We search 12 crystals of space group Pmm2 that contain phosphorus for a Young's modulus of 90.2 GPa, within 2.0 GPa, running PBEsol in VASP for one candidate at a time. From earlier calculations, the formation energy of each candidate is already known:

\begin{tabular}{lr}
\hline
candidate & formation energy (eV/atom) \\
\hline
AlIn5As4P2 & -0.23 \\
Al6Sb3As2P & -0.26 \\
GaInAsP & -0.25 \\
Al4SbAsP2 & -0.38 \\
Al2SbP & -0.29 \\
AlIn5As5P & -0.23 \\
Al3BAsP3 & -0.30 \\
AlGa5As3P3 & -0.37 \\
In4As3P & -0.19 \\
Al4Sb2AsP & -0.26 \\
GaAuAsP & -0.03 \\
Al4SbAs2P & -0.35 \\
\hline
\end{tabular}

Earlier results for crystals of space group Pmm2 that contain phosphorus point to a trend. A higher formation energy mostly comes with a lower Young's modulus, so we pick candidates accordingly. Candidate one: Al3BAsP3. Result: 129.8 GPa. The last value is too high. A higher formation energy points to In4As3P, at −0.19 eV/atom, which gives 70.2 GPa. Because the result is too low, Al2SbP is calculated next. Its formation energy of −0.29 eV/atom is lower, and it yields 91.0 GPa. That matches the target within the tolerance. This crystal is the one we were looking for.